This search looks for the biaxial strain in the (111) plane at which the strain normal to the plane of Si5Ge3 (P-43m) comes to 0.957 %, within 0.090 %, using PBE in the unnamed code. Our setup supports runs at -2.4, -1.2, +1.2 and +2.4 % only.

The search begins at +1.2 %, with a result of -0.432 %.

The value so far is too low. Since a crystal that is stretched in a plane usually gets thinner across it, the search moves to -1.2 %, which gives 0.459 %.

A straight line through the two latest results meets the target near -2.5 %, so the next run uses -2.4 % and returns 0.952 %.

The result matches the target of 0.957 % within the tolerance, and the search stops after three runs.